Our task is to find the biaxial strain in the (110) plane at which MgCd4Ag5 (P4/mmm) has a mean nearest-neighbour distance of 2.7700 Å, within 0.0040 Å. Calculations with PBEsol, run in VASP 6.6.1, will answer it. The choice is restricted to -3, -2, -1 and 0 %, since these are the only settings at which a run can be made.

The search opens with a run at -1 %, which gives 2.8292 Å. So far the value is too high. Physics gives a clear hint here: stretching a crystal usually moves its atoms apart. Following that hint, we move to -3 % and obtain 2.7712 Å. The search is finished, since this value is close enough to 2.7700 Å. It took two runs.